### Adjusting the band gap of GeSn2Se6 (single layer) by biaxial strain in its plane

We want to find the biaxial strain in its plane at which the band gap of GeSn2Se6 (single layer) comes to 0.327 eV, to within 0.004 eV, and use PBEsol+D3(BJ) calculations in VASP 6.6.1 for this purpose. We cannot choose the setting freely, because runs are possible only at -1, -0.5, 0, +0.5 and +1 %.

Our first run is at 0 %. It gives 0.306 eV.
Too low, then. To learn which way to go, a second run is made at +0.5 %, and it gives 0.329 eV.
This is within the tolerance of the target, so the search ends here.